### AlInP2 (P3m1): finding the biaxial strain in the (0001) plane that gives a chosen minimum direct gap

Which biaxial strain in the (0001) plane brings the minimum direct gap of AlInP2 (P3m1) to 1.557 eV, within 0.010 eV? Calculations with PBEsol, carried out in VASP, settle this. Calculations can be run only at the settings -4.5, -3, -1.5 and 0 %.

A first calculation at -4.5 % gives 1.207 eV. The opening run sat at one end of the range of settings. Its value is too low. This leaves only the settings on one side. The search continues with -3 %, which yields 1.412 eV. A linear estimate from the last two runs puts the target near -1.9 %. We run at -1.5 %, the closest available setting, and obtain 1.527 eV. The value moved toward the target without reaching it. We therefore go on to 0 %, which yields 1.553 eV. The tolerance is satisfied. The search therefore ends.